## The band gap of Cu6Hg3As4S12 (R3) as a function of strain along [0001] under uniaxial stress

Calculations with GLLB-SC in GPAW 26.7.0 are used to answer one question: at which strain along [0001] under uniaxial stress does Cu6Hg3As4S12 (R3) reach a band gap of 1.108 eV, within 0.007 eV? These results rest on structures relaxed with PBEsol, which is another method than the one used here. Runs can only be made at -1.5, 0, +1.5 and +3 %.

At 0 %, the starting point, the value comes out as 1.218 eV.

That is too high. One run does not show which way to go, so a second run follows at +3 %. It gives 1.111 eV. This is within the tolerance of the target, so the search ends after two runs.